We calculate the maximum zone-centre phonon frequency without LO shift of SiO2 (P6_422) with PBEsol in VASP at several values of the biaxial strain in the (0001) plane, and stop when it reaches 1161.0 cm⁻¹ within 2.0 cm⁻¹. We restrict the search to -1.6, -0.8, 0, +0.8 and +1.6 %, since the setup allows runs at these settings only.

We start at 0 % and get 1179.5 cm⁻¹. This is too high, and one run does not show which way to go, so we make a second run at +0.8 %. It gives 1171.8 cm⁻¹. Drawing a straight line through the last two results, we expect the target at about +1.92 %. The closest setting we can use is +1.6 %, which gives 1162.3 cm⁻¹. This lies within the tolerance, and the search closes after three runs.

For reference, the table below gives each run described so far, in the order of execution.

| strain (%) | max. phonon at Γ, no LO shift (cm⁻¹) |
|---|---|
| 0 | 1179.5 |
| 0.8 | 1171.8 |
| 1.6 | 1162.3 |